At which share of Ga replaced by Al does Ga3In2As5 (C2) reach a mean nearest-neighbour distance of 2.5193 Å, within 0.0010 Å? We answer that by running MACE-MPA-0 calculations in MACE. The runs are limited to 0, 33.3, 66.7 and 100 %, with nothing in between.

At 0 %, the result is 2.5333 Å.

Here the first run already used the outermost setting and landed too high. With only one side left to try, we take 66.7 %, and the result is 2.5196 Å.

This is close enough to 2.5193 Å, within the tolerance, so the search is done after two runs.